At what biaxial strain in the (001) plane does the minimum direct gap of ScGaN2 (C2/m) come to 1.16 eV, within 0.01 eV? To answer this, we carried out PBEsol calculations with GPAW. We did not relax the structures again. They had already been relaxed with PBE. Only the settings 0, +1, +2 and +3 % are accessible in these calculations.

The search begins at +1 %, with a result of 1.34 eV.
This is too high, and a single run does not show in which direction to move, so a second run was made at +2 %. It gives 1.26 eV.
A straight line through the last two runs reaches the target at about +3.2 %. The nearest available setting is +3 %, which gives 1.16 eV.
The result falls within the tolerance, which completes the search after three runs.

The table below lists all runs described above, in the order in which they were carried out.

```
strain (%),minimum direct gap (eV)
1,1.34
2,1.26
3,1.16
```